We looked for the biaxial strain in the (001) plane that brings the in-plane stress of AlGa2N3 (I-4m2) to 2.0 GPa, with a tolerance of 0.3 GPa, using PET-MAD-S 1.6 in UPET 0.3.1. The runs were limited to -1, -0.5, +0.5 and +1 %, so no other settings were available to us.

The run at -0.5 % comes out at -1.4 GPa. Since more stretching needs more tensile stress and our value was too low, it made sense to try +1 % next. That run gave 2.7 GPa. With the target between the values at -0.5 % and +1 %, the obvious next step is +0.5 %, which lies in between: 1.4 GPa. Neither +0.5 % nor +1 % gets within the tolerance of the target, even though 2.0 GPa lies between their results and no setting lies between them. The best we have is +0.5 % at 1.4 GPa. Interpolating linearly gives an estimate of about +0.73 %.